The aim here is to find the pressure that gives MgAg (CsCl type) a Fermi velocity of 13.10 ×10⁵ m/s within 0.03 ×10⁵ m/s. All calculations were done with PBEsol in SIESTA. Only 0, 5, 10 and 15 GPa can be used as settings.

The first run, at 0 GPa, gives 13.02 ×10⁵ m/s. The value from the first run, taken at an end of the range, was too low. The settings left to try all lie on the same side of it. Of these, 10 GPa is next, with a result of 13.29 ×10⁵ m/s.

A linear estimate from the last two points gives about 3.0 GPa, so I chose the nearest available setting, 5 GPa. This yields 13.15 ×10⁵ m/s. Since the target of 13.10 ×10⁵ m/s lies between the results of the adjacent settings 0 GPa and 5 GPa, and neither is within the tolerance, the search stops here without a match. I take 5 GPa as the closest setting (13.15 ×10⁵ m/s). A linear estimate puts the target at about 3.1 GPa.